At which share of Si replaced by Ti does the lattice parameter c of SiO2 (P3_221) reach 5.725 Å, within 0.040 Å? MACE-MPA-0 calculations in MACE 0.3.16 answer this. Runs can be done only at 0, 33.3, 66.7 and 100 %.

The run at 100 % comes first and returns 6.313 Å. Since the first run, at an extreme setting, came out too high, the search can only move in one direction. 66.7 % is next and yields 5.978 Å. From a straight line through the last two points, the target lies at about 42 %. At 33.3 %, the nearest available setting, the run gives 5.729 Å. That meets the target 5.725 Å within the tolerance. Search complete after three runs.